# Tuning the biaxial strain in the (110) plane to reach a chosen band gap in BaS3 (P-42_1m)

Here is the question. At which biaxial strain in the (110) plane does the band gap of BaS3 (P-42_1m) reach 2.36 eV, within 0.01 eV? We answer it with HSE06@PBE calculations in GPAW. The structures were relaxed beforehand. That was done with PBEsol. There are runs at -3, -2, -1 and 0 %. Those are the only settings we can use.

We start at 0 %. The result is 2.40 eV.
With the extreme setting yielding an excessive value in the first run, the remaining candidates all lie on a single side. The subsequent calculation at −1 % returns 2.36 eV.
That is close enough to the target. The search took two runs.